Sought here is a crystal among 9 crystals that contain phosphorus with a formation energy of −0.21 eV/atom, within 0.03 eV/atom. Values come from PBEsol in Quantum ESPRESSO 7.5, one candidate at a time. From earlier calculations, each candidate has a known volume per atom:

```
candidate,volume per atom (Å³)
YCd2PC (P4mm),19.367
In3AsP2 (Cc),26.232
Mg3P2 (P-3m1),19.212
Mo2AsPO (P2/m),16.853
Ca2AuP (Heusler),21.801
TaNbP2O10 (P4mm),11.912
Al2GaSbP2 (I-4m2),22.921
Ga3InP4 (Cm),21.308
SrLi4P2 (R-3m),17.322
```

The choice is guided by earlier results for crystals that contain phosphorus: where the volume per atom is larger, the formation energy is mostly higher too.

Starting with SrLi4P2 gives −0.85 eV/atom. With the value too low, Ga3InP4 is tried next for its larger volume per atom of 21.308 Å³. Result: −0.34 eV/atom. Linear estimate: a volume per atom near 22.324 Å³. The closest remaining candidate is Ca2AuP at 21.801 Å³, which yields −0.92 eV/atom. This time the rule fails: Ca2AuP moves away from the target, so more than volume per atom is at play. The search proceeds. Since the result falls short of the target, In3AsP2 follows, with a larger volume per atom of 26.232 Å³, and yields −0.20 eV/atom. This is the crystal that was looked for. It meets −0.21 eV/atom, and the search needed four runs.